Which biaxial strain in the (10-10) plane puts the density of Fe2Ni (CdI2 type) at 8.49 g/cm³, allowing 0.02 g/cm³ either way? Runs with PBEsol in VASP provide the answer. Runs were possible at a fixed set of values, namely -0.75, 0, +0.75 and +1.5 %.

The first run, at 0 %, gives 8.61 g/cm³. A known effect guides the next step: stretching a crystal usually lowers its density. The value so far is too high. So the search moves to +0.75 %. That run gives 8.54 g/cm³.

Following a straight line through the last two points leads to about +1.29 %. The nearest setting on offer is +1.5 %, and it yields 8.46 g/cm³. The target of 8.49 g/cm³ sits between two neighbouring settings, +0.75 % and +1.5 %. Both results stay outside the tolerance. So the search ends without a hit. The closest result belongs to +1.5 %: 8.46 g/cm³. A straight line between the two points meets the target at about +1.22 %.